Crystals that contain sulfur with a desired shear modulus

Among 12 crystals that contain sulfur, we seek one with a shear modulus of 53.37 GPa ± 2.00 GPa, computing candidates in turn with PBE using the unnamed code.

Previously calculated volumes per atom of the candidates are given below.

| candidate | structure | volume per atom (Å³) |
|---|---|---|
| LaHS | P4/nmm | 18.2 |
| Ge2SeS | R-3m | 21.4 |
| MgZnCd2S4 | Amm2 | 24.9 |
| SnSeS | Imma | 26.3 |
| Al2S3 | R-3c | 17.5 |
| ScBS3 | R-3c | 19.5 |
| SnPb2S3 | P-3m1 | 26.4 |
| Li4GeCS6 | Cm | 20.4 |
| BaHfS3 | cubic perovskite | 25.2 |
| LuS | rock salt | 19.5 |
| Zn6Te2SeS3 | P31m | 23.7 |
| Nb4PC2S | P-6m2 | 13.7 |

The choice is guided by earlier results for crystals that contain sulfur: those with a larger volume per atom mostly have a lower shear modulus.

Nb4PC2S is tried first, with a shear modulus of 113.54 GPa. Too high. A larger volume per atom is needed, so Zn6Te2SeS3 (volume per atom 23.7 Å³) is calculated, giving 26.61 GPa. From a straight line through the last two points, the target lies at a volume per atom near 20.6 Å³. We calculate Li4GeCS6 (20.4 Å³) and obtain 10.39 GPa. Against the rule of thumb, the value for Li4GeCS6 moved away from the target. The volume per atom is therefore only a partial guide, and the search proceeds. Since the value lies below the target, we turn to LaHS, whose volume per atom is smaller at 18.2 Å³. It gives 39.73 GPa. A linear estimate places the target near a volume per atom of 17.2 Å³. The closest remaining candidate, Al2S3 at 17.5 Å³, yields 53.59 GPa. The search stops here: this is the crystal sought.